The question is simple to state: what pressure gives NiAg2Sn (Pmmn) a density of 9.9 g/cm³, to within 0.1 g/cm³? Calculations with SevenNet-0 in SevenNet provide the answer. The settings at which I am able to carry out runs are 0, 5, 10 and 20 GPa.

At 20 GPa the calculation gives 10.9 g/cm³.

My result is too high at this point. Since pressure raises the density, the next setting should be 5 GPa. It gives 10.0 g/cm³.

The result is close enough to the target, so I end the search after two runs.